Among 15 crystals of space group Pm, we search for one with a formation energy of -1.17 eV/atom within 0.08 eV/atom, calculating each candidate separately with PBE in CP2K.

Here are the candidates together with their mean nearest-neighbour distance, taken from earlier calculations.

| candidate | mean nearest-neighbour distance (Å) |
|---|---|
| Ti3MoSi4 | 2.476 |
| PdIr3Si3Ge | 2.432 |
| WSi2PbO8 | 1.838 |
| In4SbAs2P | 2.670 |
| Si5Ge6Sn | 2.441 |
| AlGaBi4Sb6 | 2.871 |
| AlGaIn2N4 | 1.986 |
| HfMoO5 | 1.890 |
| Ni2Pt2Si3Ge | 2.374 |
| Zr3PtSi4 | 2.553 |
| Al5CuRh2 | 2.573 |
| Ni4SiGe3 | 2.343 |
| MgCd7O8 | 2.175 |
| NbV3Si3Ge | 2.550 |
| Pd3IrSi4 | 2.432 |

Among crystals of space group Pm, earlier results show that the formation energy is mostly higher where the mean nearest-neighbour distance is larger. This rule guides the search.

1. To start, we take AlGaBi4Sb6, which gives 0.05 eV/atom.
2. To bring the result down, the search picks a crystal with a smaller mean nearest-neighbour distance: Ni2Pt2Si3Ge (2.374 Å). It gives -0.51 eV/atom.
3. Too high, then. Next is MgCd7O8, whose mean nearest-neighbour distance of 2.175 Å is smaller, and it yields -1.19 eV/atom.

Since this crystal meets the target, the search is complete after three runs.